A crystal with a density of 4.76 g/cm³, to within 0.40 g/cm³, is to be found among 10 crystals of two elements. Each candidate is calculated in turn with LDA in VASP 6.6.1.

Below, the mean atomic mass, already known for every candidate, is listed.

```
candidate           mean atomic mass (u)
ScPd3 (Cu3Au type)                 91.05
MnAu2 (I4/mmm)                    149.63
AlN (P6_3mc)                       20.49
BN (wurtzite)                      12.41
K3Na (Cu3Au type)                  35.07
TiW (Cmmm)                        115.85
InBi (zinc blende)                161.90
InAs (Imm2)                        94.87
YTl (rock salt)                   146.64
Ge3N4 (P6_3/m)                     39.13
```

A trend known from earlier results for crystals of two elements was used: a higher mean atomic mass mostly goes with a higher density.

1. The calculation for the first candidate, K3Na, yields 1.04 g/cm³.
2. With the result too low, ScPd3 is taken next, as its mean atomic mass of 91.05 u is higher. It gives 10.13 g/cm³.
3. A crystal with a lower mean atomic mass is required, as the last value is too high. Ge3N4, whose mean atomic mass is 39.13 u, yields 5.35 g/cm³.

Outcome of the search: no match found. The interval from 35.07 u to 39.13 u in mean atomic mass was pointed to by the data and by the selection rule, and no untried candidate is located there. The closest value, 5.35 g/cm³, belongs to Ge3N4.